The question is which pressure brings the density of TaWSe2S2 (P3m1) to 9.15 g/cm³, within 0.04 g/cm³. It is answered with LDA in GPAW. The data set covers 0, 2, 4 and 6 GPa and no other settings.

We start at 0 GPa. This gives 8.63 g/cm³. So far the result is too low. We know that pressure raises the density. This points to 4 GPa, which gives 9.17 g/cm³. The result is within the tolerance, so no further run is needed.